This search finds the biaxial strain in the (0001) plane for which ZrBr (R-3m) reaches a density of 5.788 g/cm³, with a tolerance of 0.010 g/cm³. Runs use PBE+D3(BJ) in VASP. The answer must come from runs at 0, +0.8, +1.6 and +2.4 %, since these are the only settings that can be computed.

Run 1 is at +0.8 %: 5.714 g/cm³. The value is too low. Since stretching a crystal usually lowers its density, the next run uses 0 %, which gives 5.784 g/cm³. That meets the target within the tolerance. The search stops here after two runs.